Goal: find among 9 crystals of space group I-42d one with a band gap of 1.62 eV within 0.10 eV. Candidates are calculated one after another using HISS in the unnamed plane-wave code. Before these calculations, the geometries were relaxed with r2SCAN.

Each candidate's mean atomic mass is known in advance:

```
candidate  mean atomic mass (u)
LiYS2                      40.0
CdGeAs2                    83.7
CuPN2                      30.6
GaAgSe2                    83.9
LiGaSe2                    58.7
GaCuSe2                    72.8
GaAuSe2                   106.2
LiInS2                     46.5
AlCuS2                     38.7
```

Among crystals of space group I-42d, a higher mean atomic mass mostly goes with a smaller band gap. This is known from earlier results. The search uses it to pick candidates.

The first candidate is LiYS2. Its band gap comes out as 4.35 eV. The result is above the target. GaAgSe2 has a higher mean atomic mass (83.9 u) and is tried next. It gives 1.83 eV. That is too high. Next comes a crystal with a higher mean atomic mass: GaAuSe2, at 106.2 u. It gives 0.59 eV. End of search. The mean atomic mass of the wanted crystal should be between 83.9 u and 106.2 u. That estimate rests on the results and on the search rule. No untried candidate falls in this range. The closest result came from GaAgSe2: 1.83 eV. Total: three runs.